Suppose we want the volume per atom of TiVO4 (Pmn2_1) to be 10.586 Å³, give or take 0.006 Å³. What biaxial strain in the (001) plane is needed? Calculations with MACE-MPA-0, using MACE, will tell us. Each calculation has to use one of the settings listed here: 0, +0.5, +1 and +1.5 %.

At +1.5 %, the first run comes out at 10.676 Å³. With the value currently too high, we can use the fact that stretching a crystal usually gives it more volume. This points us to +1 %, which gives 10.627 Å³.

Using a linear estimate based on the last two runs, the target should lie at about +0.58 %. We try +0.5 %, the nearest available setting, which gives 10.586 Å³. This is near enough to 10.586 Å³, so we stop after three runs.